Which biaxial strain in the (0001) plane gives SiSn3 (P3m1) a mean nearest-neighbour distance of 2.671 Å, within 0.001 Å? Runs with PBE+D3(BJ) in CP2K are used to find it. Runs are available only at -3, -2, -1 and 0 %.

Run one is at 0 % and gives 2.692 Å. The last result was too high. The next setting was chosen on the side indicated by a known effect. That effect is that stretching a crystal usually moves its atoms apart. With −1 %, the value is 2.680 Å.

From a straight line through the last two runs, the target lies at about −1.8 %. At −2 %, the nearest setting, the result is 2.671 Å. This is within the tolerance of the target, so the search stops.